Among 8 crystals of space group R-3m, the aim was to find one with a mean nearest-neighbour distance of 1.97 Å, within 0.04 Å. Each candidate was calculated separately with SevenNet-l3i5+D3(BJ) in SevenNet. The known mean atomic mass of the candidates is listed in the next table.

```
candidate	mean atomic mass (u)
Bi8Se9	140.2
NaN3	16.3
ZrNCl	46.9
SiGe5N8	35.9
Y3AlN4	43.7
GeSn3Bi4O14	67.7
Sb2Te3	125.3
MnBi2Te4	140.5
```

The choice was guided by earlier results for crystals of space group R-3m, in which a higher mean atomic mass was mostly found together with a larger mean nearest-neighbour distance.

First, ZrNCl was calculated, giving a mean nearest-neighbour distance of 2.35 Å.

To bring the value down, a candidate with a lower mean atomic mass was needed. The choice was NaN3, at 16.3 u, and its result was 1.51 Å.

The last two results, joined by a straight line, pointed to a mean atomic mass of about 33.1 u. The next candidate was therefore SiGe5N8, with 35.9 u, and it gave 1.92 Å.

A linear estimate based on the last two results gave a mean atomic mass of about 38.3 u. The closest remaining candidate, Y3AlN4 at 43.7 u, gave 2.33 Å.

In total, four runs were made. Judging from the results and the rule used for the search, the mean atomic mass of the wanted crystal was expected to lie between 35.9 u and 43.7 u. None of the remaining candidates had a mean atomic mass in this range, so the search ended there. The closest value had been 1.92 Å, obtained for SiGe5N8.